Calculations with PET-OMAD-S in UPET are used to find the biaxial strain in the (0001) plane at which TaN (P-62m) has a mean nearest-neighbour distance of 2.0911 Å. A deviation of up to 0.0040 Å is accepted. A run can be set up at -3, -1.5, 0, +1.5 and +3 %, but not at any other setting.

At +3 %, the first value is 2.1172 Å. The current result is too high, and stretching a crystal usually moves its atoms apart. The search therefore continues with +1.5 %, which gives 2.0986 Å. The value moved toward the target without reaching it. The next run is further along, at -1.5 %, and gives 2.0626 Å. Since the target falls between the values at -1.5 % and +1.5 %, the next setting is 0 %. It gives 2.0802 Å. No available setting meets the target. The neighbouring settings 0 % and +1.5 % give results on either side of 2.0911 Å, but both miss the tolerance. Closest is +1.5 %, at 2.0986 Å. Linear interpolation puts the target at about +0.9 %.